**Progress report: biaxial strain in the (001) plane and the effective hole mass of K2WO4 (C2/m)**

This part concerns K2WO4 (C2/m). Using PBEsol calculations in VASP, I search for the biaxial strain in the (001) plane at which its effective hole mass is 3.141 mₑ, give or take 0.020 mₑ. My runs are restricted to -0.8, 0, +0.8 and +1.6 %.

My first calculation was at 0 %. The result is 3.045 mₑ.

This is too low. One run does not tell me which direction to go, so I made a second run at +0.8 %, which gives 3.147 mₑ. This result lies within the tolerance, and I ended the search at this point.